To establish the biaxial strain in its plane that gives SnSe (single layer) an ionisation energy of 4.7 eV (tolerance 0.1 eV), a series of PBE calculations was performed with GPAW 26.7.0. Runs are available at 0, +1.2, +2.4 and +4.8 % and at no other settings.

The first calculation, at 0 %, gave 4.3 eV.

An extreme setting was used for the first run, and its value fell short of the target. The remaining candidates therefore all lay to one side of it. Moving to +2.4 % gave 4.7 eV. The result is within the tolerance, and no further runs were needed. In total the search took two runs.